## Finding the strain along [001] under uniaxial stress that gives CsSnI3 (cubic perovskite) a chosen uniaxial stress

Calculations with PW91 in VASP are used to find the strain along [001] under uniaxial stress at which the uniaxial stress of CsSnI3 (cubic perovskite) comes to 0.392 GPa, within 0.050 GPa. Runs are possible at -1.6, -0.8, +0.8 and +1.6 %, and not at any setting in between.

At +0.8 %, the first run yields 0.271 GPa. Here the value is too low, and more stretching needs more tensile stress. This points to +1.6 % as the next setting, which yields 0.518 GPa. The target of 0.392 GPa falls between the results for +0.8 % and +1.6 %, which are adjacent settings, and neither result is close enough. Of the two, +0.8 % comes nearest with 0.271 GPa. Interpolating linearly, the target would be met at roughly +1.19 %.